Identifying a crystal with a set band gap among crystals of space group P4mm

The aim is a band gap of 2.1 eV (within 0.1 eV) among 10 crystals of space group P4mm. r2SCAN+rVV10 calculations in VASP 6.6.1 treat one candidate at a time. Prior to these calculations, the geometries were relaxed using PBE. The mean atomic mass of each candidate is already known and listed below.

```
candidate   mean atomic mass (u)
Mn2Al2GaPb                  73.5
TaNbP2O10                   35.4
Mn2Al2GaSi                  43.6
ZrHfPb2O6                   78.0
Ba2ZrTiO6                   51.0
WMoSe6                      94.2
BaHfFe2Si2                  80.6
ZrTiPb2O6                   64.9
SrZrGa4Pd4                  88.3
Mg2HfTiO6                   37.1
```

Guided by earlier results for crystals of space group P4mm, in which a higher mean atomic mass mostly accompanies a smaller band gap, the search picks candidates accordingly. For BaHfFe2Si2, the first candidate, the calculated band gap is 0.0 eV. A lower mean atomic mass is needed, and Ba2ZrTiO6 (51.0 u) is calculated next, returning 2.1 eV. Since this agrees with the target of 2.1 eV, the search ends with this crystal.